### Searching among crystals of space group P6_222 for a given band gap

Among 10 crystals of space group P6_222, which one has a band gap equal to 5.36 eV, to within 0.20 eV? We answer this by calculating the band gap of candidates in turn, using PBEsol in Quantum ESPRESSO. Before these calculations were made, each structure was relaxed using PBE. For every candidate the mean atomic mass is known beforehand, as listed here.

| candidate | mean atomic mass (u) |
|---|---|
| TiO2 | 26.6 |
| WSi2 | 80.0 |
| TaSi2 | 79.0 |
| BeF2 | 15.7 |
| SiO2 | 20.0 |
| WPb2 | 199.4 |
| NbSi2 | 49.7 |
| CO2 | 14.7 |
| SnO2 | 50.2 |
| GeO2 | 34.9 |

In earlier results for crystals of space group P6_222, those with a higher mean atomic mass have mostly had a smaller band gap, so we choose candidates with this in mind.

For the first candidate, TaSi2, we obtain a band gap of 0.00 eV.

The result is below the target. The next candidate should have a lower mean atomic mass, and CO2, at 14.7 u, gives 6.12 eV.

A linear estimate from the last two results points to a mean atomic mass of roughly 22.7 u. Among those not yet tried, SiO2 lies nearest with 20.0 u, and we obtain 5.48 eV.

The search is complete: SiO2 gives 5.48 eV, found after three runs.